Searching over the biaxial strain in the (001) plane for a target band gap in Ge2Sn2TeSe3 (Pm)

Our question concerns Ge2Sn2TeSe3 (Pm): for which biaxial strain in the (001) plane is its band gap equal to 0.356 eV, within a tolerance of 0.020 eV? We answer it by calculation, using VASP with rev-vdW-DF2. It should be kept in mind that runs are possible at -1.5, -0.75, 0, +0.75 and +1.5 % and at no other settings.

Our starting point is +1.5 %, which gives 0.548 eV. Since the first run sat at the edge of the available settings and its value was too high, the remaining settings all lie on one side. Of these, 0 % is tried next and gives 0.445 eV. If we draw a straight line through the last two runs, it meets the target at roughly -1.30 %. We therefore take the nearest available setting, -1.5 %, and obtain 0.186 eV. Assuming a straight line through the two most recent points, we expect the target at about -0.52 %. The run at -0.75 %, the nearest available setting, gives 0.353 eV. Since this value is close enough to the target of 0.356 eV, the search is complete. It took four runs.

To close this part, the runs are shown once more in a single table, in the order in which they were done.

\begin{tabular}{lr}
\hline
strain (\%) & band gap (eV) \\
\hline
1.5 & 0.548 \\
0 & 0.445 \\
-1.5 & 0.186 \\
-0.75 & 0.353 \\
\hline
\end{tabular}